## Finding the biaxial strain in the (010) plane that gives Si5GeN8 (Pm) a desired minimum direct gap

We want to find the biaxial strain in the (010) plane at which Si5GeN8 (Pm) has a minimum direct gap of 5.623 eV, to within 0.020 eV, using HSE06@PBE calculations in GPAW. The geometries used here come from an earlier relaxation with LDA. Calculations are available only at the following settings: 0, +0.8, +1.6 and +2.4 %.

At 0 %, the first run gives 5.898 eV. Starting at the limit of the range, the first run gave too high a value. The remaining settings all lie on one side of it. Of these, +1.6 % comes next. Its run gives 5.629 eV. This is close enough to 5.623 eV to end the search, which took two runs in total.